We want the strain along [0001] under uniaxial stress at which Si5Ge3SnC3 (P3m1) has a volume per atom of 17.262 Å³. A deviation of up to 0.008 Å³ is acceptable. The calculations use GFN1-xTB in tblite. Runs are possible only at the settings -1, -0.5, 0, +0.5 and +1 %.

A first calculation at 0 % yields 17.186 Å³. The value so far is too low. We know that stretching a crystal usually gives it more volume. This tells us which side to search. The next setting is +1 %, and it gives 17.264 Å³. The result agrees with the target 17.262 Å³ within the tolerance. We stop after two runs.